## Li2FeOsN6 (R-3): finding the right pressure for a target volume per atom

Here's the question. At what pressure does the volume per atom of Li2FeOsN6 (R-3) reach 8.7 Å³, within 0.1 Å³? We answer it with PBE calculations in VASP. The choices are 0, 4, 8 and 16 GPa. Those are the only settings we can run.

The first run is at 0 GPa, and it gives 9.6 Å³. The last value was too high. We know pressure lowers the volume per atom. That tells us the side to search. 8 GPa is next, and it gives 9.1 Å³. Put a straight line through those two points. The target sits at roughly 14.4 GPa. We run 16 GPa, the nearest setting, and get 8.7 Å³. Close enough to 8.7 Å³. We can stop.